Finding the pressure that gives RbBr (rock salt) a target density

At what pressure does RbBr (rock salt) reach a density of 4.163 g/cm³, to within 0.040 g/cm³? To find out, we run PBEsol calculations in VASP at several settings. You can choose from 0, 1.5, 3 and 4.5 GPa. Other settings cannot be run.

The first run, at 0 GPa, gives 3.421 g/cm³. The current result is too low. It is known that pressure raises the density, so the search continues with 1.5 GPa. This gives 3.729 g/cm³. From the last two runs, a linear estimate lands at about 3.6 GPa. The closest setting we have is 3 GPa. There the value is 3.963 g/cm³. A straight line through the last two runs reaches the target at about 4.3 GPa. The nearest available setting is 4.5 GPa, which gives 4.157 g/cm³. This is within the tolerance of the target, so the search stops here.